### Finding the biaxial strain in the (0001) plane that gives Al2SeS (P-6m2) the wanted electronic permittivity

Using PBE+D3(BJ) in VASP, we search for the biaxial strain in the (0001) plane that gives Al2SeS (P-6m2) an electronic permittivity of 6.363, within 0.006. Calculations were possible only at 0, +0.75, +1.5 and +2.25 %.

The search begins at 0 %, with a result of 6.416. Because the starting setting was already at the edge of the range, a result that is too high leaves the search with only one direction to move in. Trying +1.5 % next gives 6.321. Drawing a straight line through the last two results, we expect the target at about +0.84 %. The nearest setting we can use is +0.75 %. It gives 6.363. The result is within the tolerance, so the search is complete after three runs in total.